The task was to determine at which share of Sb replaced by P Ga3Sb2As (Cmc2_1) has a formation energy of -0.364 eV/atom to within 0.010 eV/atom. I answered it with PBEsol runs in VASP. In this setup, runs are possible only at 0, 25, 50, 75 and 100 %.

At 0 %, the first result was -0.157 eV/atom. Because the first result was too high at the extreme setting, only one side of the range is left to search. I took 25 % next and obtained -0.180 eV/atom. The direction was right, the step too small. At 75 % I obtained -0.286 eV/atom. The value moved the right way, but not enough. The next run, at 100 %, gave -0.361 eV/atom. The result lies within the tolerance of the target, so no further runs are needed.